# Crystals that contain tungsten: selection by density of states near the Fermi level

To identify which of 10 crystals that contain tungsten had a density of states near the Fermi level of 0.66 states/eV per atom within 0.02 states/eV per atom, the candidates were calculated individually with r2SCAN in the unnamed code.

The mean atomic mass of each candidate was already known and is listed in the following table.

| candidate | mean atomic mass (u) |
|---|---|
| HfTiWC3 (P3m1) | 74.4 |
| Ti3WC4 (I4/mmm) | 46.9 |
| HfW2N (Cmmm) | 140.0 |
| W2Mo3 (Fmmm) | 131.1 |
| V2FeW (Heusler) | 85.4 |
| Ta2VWC2 (P3m1) | 103.5 |
| TaWMo2 (Heusler) | 139.2 |
| WSi (WC type) | 106.0 |
| AlW2N (P6_3/mmc) | 102.2 |
| TiAlCuW (F-43m) | 80.6 |

The choice of candidates was guided by earlier results for crystals that contain tungsten, in which the density of states near the Fermi level was mostly higher where the mean atomic mass was higher.

The first candidate was Ti3WC4, whose density of states near the Fermi level came out as 0.28 states/eV per atom. As the value fell short of the target, the next candidate was WSi, whose mean atomic mass was higher at 106.0 u. The result was 0.30 states/eV per atom. The value lay below the target, so the search moved to a higher mean atomic mass. For HfW2N, with 140.0 u, the calculation gave 0.66 states/eV per atom. This crystal satisfied the requirement of 0.66 states/eV per atom, and the search closed after three runs.